Question: which of 11 crystals of space group P-3m1 that contain sulfur has a density of 5.99 g/cm³, within 0.20 g/cm³? The density is calculated for one candidate at a time with PBE in the unnamed plane-wave code. The table gives the known mean atomic mass of each candidate.

| candidate | mean atomic mass (u) |
|---|---|
| Mg2CdS3 | 42.87 |
| Sn3S2 | 84.05 |
| Sb3S5 | 65.70 |
| As3S2 | 57.78 |
| Pd3PtS8 | 64.23 |
| Nb2PdS2 | 71.27 |
| Si3S2 | 29.68 |
| TlHg3S2 | 145.04 |
| Cu4Bi2S | 100.60 |
| Mg4CdS3 | 38.23 |
| Si2Bi2S | 101.24 |

Among crystals of space group P-3m1 that contain sulfur, those with a higher mean atomic mass have mostly had a higher density in earlier results. The choice follows this trend.

1. Starting with Sb3S5, the density comes out as 3.94 g/cm³.
2. A higher mean atomic mass should raise the result. Candidate Cu4Bi2S (100.60 u) gives 8.71 g/cm³.
3. The last two results, joined by a straight line, place the target near a mean atomic mass of 80.70 u. Of the remaining candidates, Sn3S2 (84.05 u) is closest. Result 5.56 g/cm³.

No crystal found. The results and the search rule place the mean atomic mass of the wanted crystal between 84.05 u and 100.60 u. None of the remaining untried candidates lies in that interval. Nearest value: 5.56 g/cm³, for Sn3S2.